For Zr2SiPb (Pmn2_1), the question is which strain along [010] under uniaxial stress brings the volume per atom to 20.637 Å³, within 0.010 Å³. Runs with PBEsol in VASP 6.6.1 settle it. Only a discrete set of settings can be examined here, namely -3, -2, -1 and 0 %.

The first run, at 0 %, gives 20.716 Å³.

It helps here to recall that stretching a crystal usually gives it more volume. The value obtained so far is too high, so the next run uses −1 %, on the side this indicates, and yields 20.640 Å³. With this result inside the tolerance, the search is complete. It took two runs.